Among 14 crystals that contain lanthanum, one with a formation energy of -0.72 eV/atom, within 0.10 eV/atom, was sought. Each candidate was calculated in turn with SevenNet-0 in SevenNet 0.13.0.

For each candidate, the volume per atom from earlier calculations is given here.

| candidate | structure | volume per atom (Å³) |
|---|---|---|
| LaLuO3 | P-3m1 | 14.5 |
| LaSm | CsCl type | 35.6 |
| LaFe2P2 | I4/mmm | 15.9 |
| LiLa3In4 | I4mm | 29.1 |
| La2ScBiO6 | R3 | 15.8 |
| KLaHf2O6 | P4/mmm | 14.0 |
| KLaZr2O6 | Amm2 | 14.8 |
| LaScO3 | P3m1 | 14.3 |
| LaTaO4 | Cmmm | 15.1 |
| NaSrLaTeO6 | F-43m | 13.7 |
| LaRu3Si2 | P6/mmm | 16.9 |
| Ba2LaNbO6 | P4/mmm | 17.0 |
| La2YAlO6 | P2_1 | 15.2 |
| BaLaInO4 | I4mm | 16.4 |

Candidates were chosen using a trend seen in earlier results for crystals that contain lanthanum, where a larger volume per atom mostly came with a higher formation energy. La2YAlO6 was taken as the first candidate. Its formation energy was -3.43 eV/atom. This was too low, so a crystal with a larger volume per atom came next: LaSm, with a volume per atom of 35.6 Å³. It gave 0.05 eV/atom. A straight line through the last two results put the target at a volume per atom of about 31.1 Å³. Of the crystals left, LiLa3In4 came nearest (29.1 Å³), and it gave -0.50 eV/atom. This was too high, so a crystal with a smaller volume per atom came next: LaRu3Si2, with a volume per atom of 16.9 Å³. It gave -0.68 eV/atom. With this, the crystal matching -0.72 eV/atom had been found, after four runs.